Target for CsKICl (P4/mmm): a volume per atom of 39.99 Å³, within 0.30 Å³. I change the pressure and calculate each setting with PBEsol in VASP. I can only run the calculations at 0, 0.5, 1 and 2 GPa.

Starting at 0 GPa, I get 45.32 Å³. So far the result is too high. I know that pressure lowers the volume per atom, so the next setting to try was 1 GPa. It gave 42.27 Å³. Drawing a straight line through the last two points puts the target near 1.75 GPa. At 2 GPa, the nearest available, the result is 40.13 Å³. Close enough to 39.99 Å³. Search done.